Target: an electronic permittivity of 5.25, with a tolerance of 0.10. Candidates: 9 crystals of space group P2_1/c. Each is calculated in turn with r2SCAN in the unnamed plane-wave code. Earlier calculations give the following values of minimum direct gap for the candidates:

| candidate | minimum direct gap (eV) |
|---|---|
| ZrO2 | 4.2 |
| HfS2 | 1.5 |
| SiO2 | 6.5 |
| ZrSiO4 | 3.3 |
| HfO2 | 4.7 |
| BaSnS2 | 2.1 |
| CO2 | 7.1 |
| MgSc2GeO6 | 5.1 |
| NbSbO4 | 2.6 |

For crystals of space group P2_1/c, earlier results show that the electronic permittivity is mostly lower where the minimum direct gap is larger. We let this guide the search. Candidate one: SiO2. Result: 2.36. That's too low, so next is a crystal with a smaller minimum direct gap: ZrSiO4, at 3.3 eV. It gives 4.33. The result is below the target, which points to a crystal with a smaller minimum direct gap. For NbSbO4, with a minimum direct gap of 2.6 eV, the value obtained is 5.22. This crystal meets the target, and the search ends after three runs.